At which biaxial strain in the (001) plane does MgZnTe2 (P-4m2) have a volume per atom of 31.61 Å³, within 0.08 Å³? The calculations below, done with PBE in GPAW 26.7.0, answer this. Runs are possible only at -4.5, -3, -1.5 and 0 %.

Starting at 0 % gives 31.81 Å³. The value so far is too high. Since stretching a crystal usually gives it more volume, the next run was -3 %, which gave 30.93 Å³. The target lies between the results at -3 % and 0 %, so the next run is at -1.5 %, between them. It gives 31.39 Å³. Between the neighbouring settings -1.5 % and 0 %, the result crosses 31.61 Å³, but neither one is within the tolerance. So no available setting meets the target. The closest result is 31.81 Å³, from 0 %. Linear interpolation puts 31.61 Å³ at about -0.7 %.